Screening crystals that contain phosphorus by minimum direct gap

The goal here is to find, among 9 crystals that contain phosphorus, a crystal with a minimum direct gap of 0.755 eV, within 0.050 eV. Each candidate is calculated separately with PBEsol in SIESTA. The structures used here come from an earlier relaxation with PBE, not with the method of the present calculations. Here are the candidates with their mean atomic mass, which is known in advance.

```
candidate           mean atomic mass (u)
Zn2P2O7 (C2/m)                        28
Ga3In2P5 (I-4m2)                      59
GaInP2 (Cm)                           62
B3P2N (P3m1)                          18
B2PN (R3m)                            17
Al3AsP2 (P3m1)                        36
Al3Ga2AsP4 (R3m)                      42
Ga2In3As2P3 (Imm2)                    73
AlGa5P6 (P3m1)                        47
```

We can narrow the search with a trend seen in earlier results for crystals that contain phosphorus: those with a higher mean atomic mass mostly have a smaller minimum direct gap. The search starts with Al3AsP2, which gives 1.752 eV. Since the result is above the target, we look for a higher mean atomic mass. Ga3In2P5, at 59 u, gives 0.969 eV. The linear estimate from the last two results is a mean atomic mass of about 65 u. The closest remaining candidate is GaInP2, with 62 u, and it yields 0.735 eV. This crystal is the one we were looking for, so the search ends after three runs.